**The band gap of crystals of three elements and selection of a candidate with the target value**

A crystal with a band gap of 2.56 eV, within 0.09 eV, was searched for among 12 crystals of three elements. To this end, the band gap was computed with Quantum ESPRESSO, using PBEsol+U, for one candidate at a time. Prior to these calculations, all structures were relaxed at the PBEsol level. For each candidate, the mean atomic mass is already known and is given in the table below.

```
candidate  structure  mean atomic mass (u)
Hf3TiO8        I-42m                  59.3
Zn2SeS          P3m1                  60.4
SnSiO4          Cmmm                  35.1
TiC2O6          C222                  18.7
MgTiO3           R3m                  24.0
ZnCdSe2         P3m1                  83.9
SiGeO4          Cmmm                  27.5
CaIn2Te4         I-4                 111.4
La2ZnO4       I4/mmm                  58.2
ZnIn2Te4         I-4                 115.1
TaVO5           P2/m                  44.6
TiSnO3          P4mm                  42.9
```

The choice of the next candidate was based on earlier results for crystals of three elements, according to which a higher mean atomic mass is mostly accompanied by a smaller band gap.

The calculation for SiGeO4, chosen as the first candidate, yielded 3.07 eV.

The result lay above the target. Accordingly, a candidate with a higher mean atomic mass was selected, namely TiSnO3 (42.9 u), which gave 1.23 eV.

Fitting a straight line to the last two results pointed to a mean atomic mass of about 31.8 u. Next was SnSiO4, with 35.1 u, the nearest available. Result: 2.09 eV.

The search did not yield the wanted crystal. According to the rule followed and the results collected, its mean atomic mass should lie between 27.5 u and 35.1 u. No candidate that remains untried has a mean atomic mass in this interval. The closest result was obtained for SnSiO4, for which 2.09 eV was computed.